### Screening crystals of space group C2 for a given minimum direct gap

Aim: among 11 crystals of space group C2, find one with a minimum direct gap of 1.32 eV (tolerance 0.10 eV). Each candidate is calculated in turn with r2SCAN+rVV10, using VASP. Table of mean nearest-neighbour distances for the candidates, taken from earlier calculations:

```
candidate   mean nearest-neighbour distance (Å)
Hg3SeS2                                   2.418
K2TaNbO6                                  2.098
Si11Ge                                    2.353
CdGe2SnO7                                 1.814
Sc3Al2InN6                                2.123
Na2TaNbO6                                 2.035
Si2GeO6                                   1.631
Si11C                                     2.165
Li2TaNbO6                                 1.986
Si2SnO6                                   1.653
MgGeSn2N4                                 2.013
```

Earlier results for crystals of space group C2 show that those with a larger mean nearest-neighbour distance mostly have a smaller minimum direct gap. Used this to choose the next candidate.

1. The first crystal calculated is Na2TaNbO6, giving 4.40 eV.
2. Too high, so next a crystal with a larger mean nearest-neighbour distance: Hg3SeS2 (mean nearest-neighbour distance 2.418 Å), which gives 1.29 eV.

This is the crystal sought (target 1.32 eV). Search stopped after two runs.